Question: at which strain along [11-20] under uniaxial stress does the uniaxial stress of WMo3N4 (P-6m2) reach -7.41 GPa, within 0.70 GPa? Calculations with PET-OMat-S in UPET 0.3.1 are used to find out. We can set up runs at -1.6, -0.8, +0.8 and +1.6 % and at no other setting.

Run 1, at -0.8 %, yields -3.84 GPa. So far the value is too high. Known from physics: more stretching needs more tensile stress. Next run uses -1.6 % and gives -7.42 GPa. With -7.42 GPa at -1.6 %, the search ends.